## A wanted surface energy among films with (10-10) faces: work so far

Among 9 films with (10-10) faces, I am looking for one with a surface energy of 1.607 J/m², within 0.080 J/m². I calculate the surface energy one candidate at a time with MACE-MPA-0 in MACE. Earlier calculations already provide the mean nearest-neighbour distance of each candidate. I list these values here.

```
candidate,crystal structure,film,mean nearest-neighbour distance (Å)
Sn3Te2Se(10-10),P-3m1,11.4 Å,2.97
WMoGe2(10-10),P-3m1,5.4 Å,2.63
ZrHf2C3(10-10),P-3m1,11.4 Å,2.23
HfReSi(10-10),P-62m,6.0 Å,2.55
TiO(10-10),P-62m,7.3 Å,2.00
ZrHf2CN2(10-10),P-3m1,8.4 Å,2.15
NiBi(10-10),NiAs type,14.5 Å,2.65
YMgAg(10-10),P-62m,6.5 Å,2.91
CoSn(10-10),P6/mmm,15.1 Å,2.57
```

I used a trend from earlier results for films with (10-10) faces. Those with a larger mean nearest-neighbour distance mostly have a lower surface energy.

I started with WMoGe2(10-10). Its surface energy comes out as 1.351 J/m². Since the result is too low, I moved to HfReSi(10-10), whose mean nearest-neighbour distance is smaller at 2.55 Å. The result is 2.785 J/m². Since the result is too high, I moved to CoSn(10-10), whose mean nearest-neighbour distance is larger at 2.57 Å. The result is 1.407 J/m². At this stage I have no further candidate to try. According to my results and the rule behind the search, the mean nearest-neighbour distance of the wanted crystal should be between 2.55 Å and 2.57 Å, and none of the untried crystals lies there. The closest I reached was 1.407 J/m², for CoSn(10-10).